At which pressure does the change in volume per atom of Cu2SeS (P3m1) reach -11.70 %, within 0.50 %? We answer this with PBEsol calculations in SIESTA. Runs are only possible at the following settings: 5, 10, 15 and 20 GPa.

A first calculation at 5 GPa yields -4.98 %.

With the first run already at an end of the range and its value too high, there was just one direction left to go. Moving that way to 15 GPa gave -11.99 %. This meets the tolerance, and the search ends here, having taken two runs in total.